HfSiC2 (P3m1): setting the density by biaxial strain in the (0001) plane

For HfSiC2 (P3m1), runs with PBEsol in GPAW search for the biaxial strain in the (0001) plane that brings the density to 7.36 g/cm³, within 0.01 g/cm³. Sampling is restricted to -1.6, -0.8, 0, +0.8 and +1.6 %, with nothing in between.

At 0 %, the first run gives 7.34 g/cm³. It is known that stretching a crystal usually lowers its density. With the current value too low, that points to -1.6 %, and the run there gives 7.46 g/cm³. Results at -1.6 % and 0 % lie on either side of the target. At -0.8 %, between them, the value is 7.40 g/cm³. Outcome: no setting qualifies. The target, 7.36 g/cm³, sits between the results for the adjacent settings -0.8 % and 0 %, and both miss the tolerance. Best is 0 %, at 7.34 g/cm³. A linear estimate places the target near -0.27 %.